The lattice parameter a of GaInSb2 (P3m1) depends on the share of Sb replaced by Sn, and the task is to find the setting at which it equals 4.551 Å within 0.002 Å. All calculations use RPBE in SIESTA 5.4.2. Only the settings 0, 5.56, 12.5 and 25 % are available for the runs.

Starting at 12.5 %, the calculation returns 4.572 Å.

With the value above the target and only one run available, it is not clear in which direction to proceed, so the setting is tried at 0 % as well. This gives 4.600 Å.

A linear estimate from the last two points puts the target at roughly 21.9 %. The next run is therefore made at 25 %, the nearest available setting, and gives 4.551 Å.

This is close enough to the target to end the search, which took three runs in total.